Biaxial strain in the (001) plane needed for a target density in ScNbPb2O6 (Amm2)

The question is which biaxial strain in the (001) plane brings the density of ScNbPb2O6 (Amm2) to 7.78 g/cm³, within 0.02 g/cm³. It is answered with PBEsol in GPAW. The data set covers -2, -1, 0, +1 and +2 % and no other settings.

Run 1 is at 0 %. The result is 7.86 g/cm³. So far the result is too high. We know that stretching a crystal usually lowers its density. This points to +1 %, which gives 7.77 g/cm³. This is close enough to 7.78 g/cm³. The search is complete.